The task is to find a crystal with a band gap of 2.63 eV, within 0.10 eV, among 11 crystals that contain bismuth. Calculations run one by one with HSE06 in the unnamed plane-wave code. Relaxation of the structures preceded these runs and used r2SCAN.

The table lists the mean atomic mass of all candidates, known beforehand.

<table>
<tr><th>candidate</th><th>structure</th><th>mean atomic mass (u)</th></tr>
<tr><td>LaAl2BiO6</td><td>P-3m1</td><td>49.78</td></tr>
<tr><td>AlGaBi2</td><td>I-42d</td><td>128.67</td></tr>
<tr><td>Cs3Ag3Bi2</td><td>P-6m2</td><td>142.54</td></tr>
<tr><td>InSnBi</td><td>I4mm</td><td>147.50</td></tr>
<tr><td>GaIn2Bi3</td><td>I-4m2</td><td>154.38</td></tr>
<tr><td>Zr2AlRh4Bi</td><td>R-3m</td><td>103.76</td></tr>
<tr><td>SrBiAsO6</td><td>P312</td><td>51.95</td></tr>
<tr><td>Sc2AlBiO6</td><td>P-6m2</td><td>42.19</td></tr>
<tr><td>Bi2SO2</td><td>Pnnm</td><td>96.40</td></tr>
<tr><td>LuAl2BiO6</td><td>P4/mmm</td><td>53.39</td></tr>
<tr><td>TiPbBi2O6</td><td>Pmm2</td><td>76.90</td></tr>
</table>

Among crystals that contain bismuth, a higher mean atomic mass mostly goes with a smaller band gap. This is known from earlier results. The search uses it to pick candidates.

First: Bi2SO2. Result: 1.57 eV. The value is too low, so the search moves to a lower mean atomic mass. TiPbBi2O6 has 76.90 u, and its result is 2.61 eV. This is the crystal that was looked for. The search ends here.